The aim is to find, by calculation with PET-OMat-S+D3(BJ) in UPET, the biaxial strain in the (0001) plane for which the density of LaYCl6 (P-6) equals 3.657 g/cm³ within 0.007 g/cm³. Calculations are available at 0, +1, +2 and +3 % and at no other settings.

The search opens with a run at 0 %, which gives 3.712 g/cm³. With the current result too high, the next step follows from the fact that stretching a crystal usually lowers its density. That step is +1 %, and its value is 3.674 g/cm³. The last step went in the right direction but not far enough, so the next run goes further, to +2 %. It gives 3.637 g/cm³. Both +1 % and +2 %, adjacent in the list of settings, give results on opposite sides of the target of 3.657 g/cm³, and neither is close enough. The nearer is +1 %, with 3.674 g/cm³. Interpolating linearly between them gives about +1.5 %.